# HfTiSiSnO8 (I-4m2): matching a target mean nearest-neighbour distance by adjusting the pressure

We want to find the pressure that brings the mean nearest-neighbour distance of HfTiSiSnO8 (I-4m2) to 1.799 Å, give or take 0.002 Å, using PBEsol in the unnamed code. Runs can be done at 0, 4, 8, 12 and 16 GPa, but not at any setting in between or beyond.

Our starting point is 0 GPa, which gives 1.818 Å. Physics helps here: pressure usually brings the atoms closer together. As the current value is too high, we move to 4 GPa. The result is 1.808 Å. A straight line through the last two runs reaches the target at about 7.6 GPa. The nearest available setting is 8 GPa, which gives 1.799 Å. That meets the target of 1.799 Å. The search is complete after three runs.